This section finds the biaxial strain in the (001) plane that gives ZnSnO3 (P2/c) a density of 7.25 g/cm³. The tolerance is 0.02 g/cm³. r2SCAN calculations in the unnamed code are used. Only the settings -3, -2, -1 and 0 % can be used.

We start at 0 %. The result is 6.93 g/cm³. The current result is too low. It is known that stretching a crystal usually lowers its density. This points to -2 %, which gives 7.13 g/cm³. A linear estimate from the last two runs puts the target near -3.2 %. We run at -3 %, the closest setting, and get 7.24 g/cm³. This value is within the tolerance of the target. The search took three runs in total.